Adjustment of the minimum direct gap of Mg3CdTeS3 (P3m1) by variation of biaxial strain in the (0001) plane

This section determines the biaxial strain in the (0001) plane required for Mg3CdTeS3 (P3m1) to reach a minimum direct gap of 1.55 eV within 0.01 eV. All runs were performed in VASP 6.6.1 at the r2SCAN level. Of all conceivable settings, runs are possible only at -1, 0, +1 and +2 %.

The search was started at 0 %, where a value of 1.48 eV was obtained. A value below the target was obtained, and one run alone gives no direction, so −1 % was tried next, with the result 1.40 eV.

Joining the last two results by a straight line puts the target at roughly +0.9 %. At +1 %, the nearest available setting, the result was 1.55 eV. With this result inside the tolerance, the search was concluded after three runs.

The sequence of runs is reproduced in the table that follows.

```
strain (%),minimum direct gap (eV)
0,1.48
-1,1.40
1,1.55
```